Identifying, among crystals that contain hafnium, a crystal of given formation energy

Which of 13 crystals that contain hafnium has a formation energy of -1.4386 eV/atom, within 0.0900 eV/atom, is determined by calculating the formation energy of one candidate at a time with MACE-MPA-0 in MACE 0.3.16. The table below lists the mean nearest-neighbour distance of each candidate, taken from earlier calculations.

| candidate | mean nearest-neighbour distance (Å) |
|---|---|
| ZrHf2Nb2N5 (R-3m) | 2.24 |
| Hf5NbC6 (C2/m) | 2.30 |
| HfAl8Co4 (I4/mmm) | 2.52 |
| SrHf2PbO6 (Pmm2) | 2.17 |
| SrHfTiPbO6 (Pmmm) | 2.17 |
| Hf2Ru2AsP (P-6) | 2.54 |
| HfTi3O8 (P3m1) | 1.83 |
| ZrHfGeSnO6 (R3m) | 2.05 |
| Hf3GeO8 (P2/m) | 2.01 |
| Hf2NbO6 (P-3m1) | 2.19 |
| Ba2Sr2HfTi2NbO12 (P-4m2) | 2.17 |
| HfGeO4 (P-6m2) | 1.79 |
| HfTa3O8 (P4/mmm) | 2.17 |

Earlier results for crystals that contain hafnium show that those with a larger mean nearest-neighbour distance mostly have a higher formation energy. This guides the choice of candidates.

For the first candidate, Hf2NbO6, the formation energy comes out as -3.2679 eV/atom.

This is below the target, so a crystal with a larger mean nearest-neighbour distance is taken next: Hf2Ru2AsP, with a mean nearest-neighbour distance of 2.54 Å. It gives -0.9363 eV/atom.

Joining the two latest results by a straight line gives a mean nearest-neighbour distance of roughly 2.46 Å for the target. Among those left, HfAl8Co4, with 2.52 Å, lies nearest. Its result is -0.4894 eV/atom.

The value for HfAl8Co4 runs counter to the rule of thumb and moves away from the target. Factors other than the mean nearest-neighbour distance evidently contribute, and further candidates are examined. As the result lies above the target, Hf5NbC6 is chosen next for its smaller mean nearest-neighbour distance of 2.30 Å. It yields -0.9587 eV/atom.

With the value too high, the next choice is ZrHf2Nb2N5, whose mean nearest-neighbour distance of 2.24 Å is smaller. The calculation gives -1.4886 eV/atom.

This lies within the tolerance, which identifies this crystal as the one sought.